**Determination of the share of Th replaced by La that yields a target volume per atom in Th2Zn (I4/mcm)**

The question addressed here is at which share of Th replaced by La the volume per atom of Th2Zn (I4/mcm) reaches 27.0 Å³, within 0.1 Å³. It is answered by PBEsol calculations in the unnamed plane-wave code. Only the settings 0, 25, 50, 75 and 100 % are accessible to the calculations.

At 0 %, the first calculation yields 25.7 Å³. The search began at an extreme of the available settings. The value obtained there was too low, which leaves only settings on one side. Of these, 50 % is taken next and gives 26.1 Å³.

The last step was in the correct direction but too small. A further step to 75 % yields 26.5 Å³. The value moved towards the target but not far enough. Continuing in the same direction, the run at 100 % gives 27.0 Å³. This value meets the target of 27.0 Å³ within the tolerance, and no further run is needed.